Searching among films that contain zirconium for a crystal with a chosen ionisation energy

Target for this search: an ionisation energy of 8.1 eV, within 0.2 eV, among 10 films that contain zirconium. Candidates are calculated in turn with r2SCAN in GPAW 26.7.0. Earlier calculations already provide band gap for all candidates, summarised in this table.

| candidate | crystal structure | film | band gap (eV) |
|---|---|---|---|
| ZrSiC2(10-10) | P6_3mc | 5.7 Å | 0.2 |
| ZrSe2(100) | Pca2_1 | 6.7 Å | 1.1 |
| ZrGeO4(010) | P2_1/c | 4.7 Å | 3.5 |
| ZrS2(100) | Pca2_1 | 6.4 Å | 1.5 |
| ZrHfSe4(010) | P2_1/m | 4.0 Å | 1.8 |
| Cs2ZrI6(111) | Fm-3m | 20.0 Å | 2.2 |
| ZrCoBi(110) | half-Heusler | 4.4 Å | 0.3 |
| ZrSO(100) | P4/nmm | 3.6 Å | 2.4 |
| ZrSiO4(110) | I4_1/amd | 9.4 Å | 4.7 |
| Zr2HfS6(11-20) | P-3m1 | 9.4 Å | 0.5 |

The choice of candidates draws on earlier results for films that contain zirconium, in which those with a larger band gap mostly show a higher ionisation energy. The first candidate is ZrSe2(100), with an ionisation energy of 4.5 eV. The value lies below the target. A candidate with a larger band gap is needed. ZrSiO4(110), at 4.7 eV, gives 8.1 eV. Here the result is within the tolerance around the target 8.1 eV, so this is the crystal sought.